The task is to locate the pressure for which the change in volume per atom of Ga4As3P (P3m1) equals -6.475 %, with a tolerance of 0.300 %. All runs use GFN1-xTB in tblite 0.8.0. Runs can be carried out at 1.5, 3, 4.5 and 6 GPa, and at no other settings.

Starting at 6 GPa, the calculation returns -8.046 %. Because the opening run at the extreme end of the range already produced a value below the target, the search could move in one direction only. At 3 GPa the result was -4.644 %.

A straight line through the last two runs reaches the target at about 4.6 GPa. The nearest available setting is 4.5 GPa, which gives -6.446 %. The result is close enough to the target value of -6.475 %, so the search ends after three runs.